**Finding the biaxial strain in its plane that gives InBiBr6 (single layer) a chosen mean nearest-neighbour distance**

At which biaxial strain in its plane does InBiBr6 (single layer) reach a mean nearest-neighbour distance of 2.7229 Å, within 0.0010 Å? We answer this with PET-MAD-S 1.6+D3(BJ) calculations in UPET 0.3.1. The available settings are 0, +1.2, +2.4 and +4.8 %, and runs are limited to these.

The first run, at 0 %, gives 2.7190 Å.

Next comes +2.4 %, chosen because stretching a crystal usually moves its atoms apart and the value so far is too low. This run gives 2.7281 Å.

From a straight line through the two latest results, the target should lie near +1.0 %. The closest setting, +1.2 %, gives 2.7233 Å.

That is close enough to the target of 2.7229 Å, and the search stops here.